**Selection of a crystal from crystals that contain caesium for a set mean nearest-neighbour distance**

To identify which of 11 crystals that contain caesium had a mean nearest-neighbour distance of 3.18 Å within 0.02 Å, the candidates were calculated individually with PET-OMat-S+D3(BJ) in UPET.

For all candidates, the mean atomic mass was available beforehand. The values are listed below.

| candidate | structure | mean atomic mass (u) |
|---|---|---|
| Cs2TiAg2Te4 | P4_2/mcm | 115.54 |
| Cs2NaScCl6 | Fm-3m | 54.65 |
| CsRbGe2I6 | P4/mmm | 112.50 |
| CsLuCl4 | P4_2/nmc | 74.95 |
| CsRbMnH6 | F-43m | 31.04 |
| CsK2Sb | Heusler | 83.22 |
| CsNaPb2Cl6 | P4/mmm | 78.30 |
| CsRb3H4 | Pm-3m | 49.17 |
| CsKPb2Cl6 | P4/mmm | 79.91 |
| Cs2NaAlCl6 | Fm-3m | 52.85 |
| CsCaBrCl2 | P4/mmm | 64.76 |

Among crystals that contain caesium, a higher mean atomic mass had been found mostly to go with a larger mean nearest-neighbour distance in earlier results. The search made use of this trend.

1. CsRbMnH6 was calculated first, and its mean nearest-neighbour distance was found to be 1.98 Å.
2. To raise the result, a candidate with a higher mean atomic mass was selected, namely CsRbGe2I6 (112.50 u). It gave 3.19 Å.

With this result the search was complete, as the crystal met the target.